For Ga4TeSe2S (P3m1) I wanted the biaxial strain in the (0001) plane at which the volume per atom reaches 24.601 Å³, within 0.070 Å³. I searched for it with PBE+D3(BJ) calculations in GPAW. Runs can be done at -1.5, 0, +1.5 and +3 % and at no other setting.

I began with a run at 0 % and got 25.053 Å³.
The current value is too high. Stretching a crystal usually gives it more volume, so I chose -1.5 % as the next setting. It gave 24.555 Å³.
Since this lies within the tolerance, no further runs were needed. The search took two runs in total.
Between the runs, an interpolation puts the exact value of 24.601 Å³ at about -1.36 %.